# BiVO4 (I4_1/amd): the strain along [110] under uniaxial stress that gives a wanted transverse strain

At which strain along [110] under uniaxial stress does the transverse strain of BiVO4 (I4_1/amd) reach -1.2 %, within 0.1 %? Calculations with LDA in CP2K answer this. The calculations are limited to -2.4, -1.2, +1.2 and +2.4 %.

The first run, at -1.2 %, gives 0.5 %. So far the result is too high, and a crystal that is stretched in one direction usually shrinks across it. The search therefore moves to +2.4 %, with -1.1 %. This lies close enough to the target of -1.2 %, and the search is complete after two runs.